## Crystals that contain strontium screened for elastic constant C13

We look for an elastic constant C13 of 107 GPa, within 3 GPa, among 9 crystals that contain strontium. Each candidate gets its own rigid-ion Morse calculation in LAMMPS.

Earlier calculations give the mean nearest-neighbour distance for each candidate. The values are listed below.

| candidate | mean nearest-neighbour distance (Å) |
|---|---|
| Sr3ZrTi2O9 (P4/mmm) | 2.137 |
| Sr3ZrTiO7 (I4mm) | 2.145 |
| SrCaO2 (P-3m1) | 2.480 |
| Sr2TiSnO6 (P4/mmm) | 2.137 |
| SrZrAl2O6 (P4/mmm) | 1.990 |
| Sr2ZrTiO6 (P4/mmm) | 2.147 |
| SrTiAl2O6 (P4/mmm) | 2.003 |
| SrCaZr2O6 (P4/mmm) | 2.239 |
| Sr3TiO5 (I4/mcm) | 2.144 |

The choice is guided by earlier results. For crystals that contain strontium, a larger mean nearest-neighbour distance mostly means a lower elastic constant C13.

For the first candidate, Sr3TiO5, the elastic constant C13 is 47 GPa. Since the result is too low, the next choice is SrZrAl2O6, with a smaller mean nearest-neighbour distance of 1.990 Å. The calculation gives 142 GPa. A linear estimate from the last two results points to a mean nearest-neighbour distance of about 2.047 Å. The closest candidate left is SrTiAl2O6, with 2.003 Å. Its result is 131 GPa. Too high. Next comes Sr3ZrTi2O9, whose mean nearest-neighbour distance is larger at 2.137 Å. Its result is 105 GPa. Its result lies within the tolerance of the target value, 107 GPa. This crystal is the one sought.